Using SevenNet at the SevenNet-0 level, we calculate the Young's modulus of 10 crystals that contain titanium one at a time until a value of 69 GPa, within 7 GPa, is found.

The table below gives the volume per atom of each candidate, taken from previous calculations.

```json
[
  {"candidate": "TiWO5 (Pmm2)", "volume per atom (Å³)": 13.6},
  {"candidate": "TiW3C2 (P6_3/mmc)", "volume per atom (Å³)": 12.8},
  {"candidate": "Zr6TiTe2 (P-62m)", "volume per atom (Å³)": 22.4},
  {"candidate": "Hf2TiMoSi8 (P2)", "volume per atom (Å³)": 15.0},
  {"candidate": "Hf2Ti2VN5 (R3m)", "volume per atom (Å³)": 10.4},
  {"candidate": "Ti2N2O (Cmc2_1)", "volume per atom (Å³)": 16.5},
  {"candidate": "Ti4Pb2ClO9F (Cm)", "volume per atom (Å³)": 14.2},
  {"candidate": "Zr2HfTiSe8 (P-4m2)", "volume per atom (Å³)": 23.2},
  {"candidate": "Ti2RuBiO6 (R3)", "volume per atom (Å³)": 11.7},
  {"candidate": "Ti4C3N (Pm-3m)", "volume per atom (Å³)": 10.0}
]
```

In the case of crystals that contain titanium, earlier work shows that a larger volume per atom is largely associated with a lower Young's modulus, and the search is steered accordingly. The initial calculation, for Ti2RuBiO6, returns a Young's modulus of 88 GPa. The result is above the target, so TiW3C2, with a larger volume per atom of 12.8 Å³, is calculated next and gives 69 GPa. As this matches the target within the tolerance, the crystal sought has been found and the search terminates.